# Finding the pressure that gives Sn2Se6C (C222) a target mean nearest-neighbour distance

The target here is a mean nearest-neighbour distance of 2.2182 Å for Sn2Se6C (C222), accepted within 0.0020 Å. Runs at different values of the pressure are calculated with PET-OMAD-S in UPET until one meets it. Calculations are possible at 0, 1.5, 3, 4.5 and 6 GPa. Settings in between these values are not covered.

Starting at 0 GPa, the calculation returns 2.2445 Å.

So far the value is too high. It is known that pressure usually brings the atoms closer together, and this points to 1.5 GPa as the next setting. The run there returns 2.2300 Å.

A straight line through the last two runs reaches the target at about 2.7 GPa. The nearest available setting is 3 GPa, which gives 2.2181 Å.

With this result inside the tolerance, the workflow stops, having used three runs in total.

Here is the complete set of runs from this workflow, arranged by the order of execution.

```
pressure (GPa),mean nearest-neighbour distance (Å)
0,2.2445
1.5,2.2300
3,2.2181
```